Aim: find the biaxial strain in the (0001) plane at which PtRu (R-3m) has a Fermi velocity of 4.378 ×10⁵ m/s, within 0.006 ×10⁵ m/s, using TPSS in VASP 6.6.1. Calculations can be done at -0.5, 0, +0.5 and +1 % and at no other settings.

The first run, at 0 %, gives 4.337 ×10⁵ m/s. That is too low, and one run does not show which way to go, so a second run follows at -0.5 %: 4.290 ×10⁵ m/s. The linear estimate from the last two runs is about +0.44 %, so the next run is at +0.5 %, the nearest setting: 4.379 ×10⁵ m/s. This is within tolerance of the target, so the search ends.